We are looking for a crystal with a mean nearest-neighbour distance of 2.991 Å, give or take 0.040 Å, among 15 crystals of three elements. Each candidate is calculated in turn with LAK, using VASP. Each candidate's mean atomic mass is already on hand and is given in the table below.

```json
[
  {"candidate": "AlNi5As", "structure": "P4/mmm", "mean atomic mass (u)": 56.48},
  {"candidate": "MgAl2C2", "structure": "P-3m1", "mean atomic mass (u)": 20.46},
  {"candidate": "ZrHf3O8", "structure": "C2/m", "mean atomic mass (u)": 62.89},
  {"candidate": "Al5InN6", "structure": "C2/m", "mean atomic mass (u)": 27.81},
  {"candidate": "Cs2NaI3", "structure": "P-3m1", "mean atomic mass (u)": 111.58},
  {"candidate": "Si4SnC5", "structure": "R3m", "mean atomic mass (u)": 29.11},
  {"candidate": "ZrTaN2", "structure": "P-6m2", "mean atomic mass (u)": 75.05},
  {"candidate": "GaIn3N4", "structure": "P3m1", "mean atomic mass (u)": 58.78},
  {"candidate": "ZrTiN2", "structure": "R-3m", "mean atomic mass (u)": 41.78},
  {"candidate": "Zr5CN4", "structure": "C2/m", "mean atomic mass (u)": 52.42},
  {"candidate": "Mg3Te2Se", "structure": "Imm2", "mean atomic mass (u)": 67.85},
  {"candidate": "HfTaN2", "structure": "P-6m2", "mean atomic mass (u)": 96.86},
  {"candidate": "YTaO4", "structure": "Cmmm", "mean atomic mass (u)": 55.64},
  {"candidate": "Cs3AuGe4", "structure": "Pmmn", "mean atomic mass (u)": 110.78},
  {"candidate": "Ca3PbO", "structure": "Pm-3m", "mean atomic mass (u)": 68.69}
]
```

Earlier results for crystals of three elements show that those with a higher mean atomic mass mostly have a larger mean nearest-neighbour distance, which guides the choice here.

The first candidate is GaIn3N4, and its mean nearest-neighbour distance comes out as 2.099 Å.

Too low. Moving to a higher mean atomic mass, we try Cs2NaI3 (111.58 u), which gives 3.608 Å.

Linear estimate from the last two results: a mean atomic mass of about 89.99 u. The closest remaining candidate is HfTaN2, at 96.86 u, which gives 2.261 Å.

A straight line through the last two results puts the target at a mean atomic mass of about 104.84 u. Of those left, Cs3AuGe4 (110.78 u) is nearest, and it gives 3.008 Å.

This is the crystal we were looking for, so the search stops here.